# Tuning the density of HfTi4N5 (R-3m) by strain along [11-20] under uniaxial stress

This protocol describes a search for the strain along [11-20] under uniaxial stress at which the density of HfTi4N5 (R-3m) equals 7.303 g/cm³ within 0.004 g/cm³. All runs use SevenNet-l3i5 in SevenNet 0.13.0. In this protocol, the allowed settings are fixed to -1.5, -0.75, 0, +0.75 and +1.5 %. Intermediate settings cannot be run.

We start at 0 % and obtain 7.283 g/cm³.

Known from physics: stretching a crystal usually lowers its density. With the current value too low, the search moves to -0.75 % and obtains 7.304 g/cm³.

This lies within the tolerance around the target of 7.303 g/cm³, so the search ends after two runs.

For reference, interpolation between the runs gives about -0.714 % for exactly 7.303 g/cm³.